Finding the pressure that gives Al2InAs2P (I-4m2) a chosen lattice parameter a

The task is to find the pressure at which the lattice parameter a of Al2InAs2P (I-4m2) reaches 4.0395 Å, within 0.0020 Å. We answer this with SevenNet-0 calculations in SevenNet 0.13.0. The available settings are 0, 0.5, 1 and 2 GPa. Calculations at any other setting cannot be requested.

At 0 GPa, the first calculation gives 4.0780 Å. The current value is too high. Since pressure usually shortens the lattice parameters, the next setting has to lie on the side that corrects this, which is 0.5 GPa. It gives 4.0679 Å. Fitting a straight line to the last two runs places the target at about 1.91 GPa. We take 2 GPa, the nearest available setting, which yields 4.0398 Å. The result is within the tolerance, which ends the search.